The task was to find the biaxial strain in the (010) plane that brought the band gap of WSb2O6 (Aea2) to 1.798 eV, within 0.030 eV. Calculations were done with HSE06 in VASP. Structural relaxation had been done separately, with PBEsol. Runs were possible only at -2, -1, 0, +1 and +2 %.

We started at +2 %, which gave 2.126 eV. Because the first run, at an extreme setting, already gave a value that was too high, the search could only move in one direction. 0 % came next and gave 1.804 eV. This was within the tolerance, and the search ended after two runs.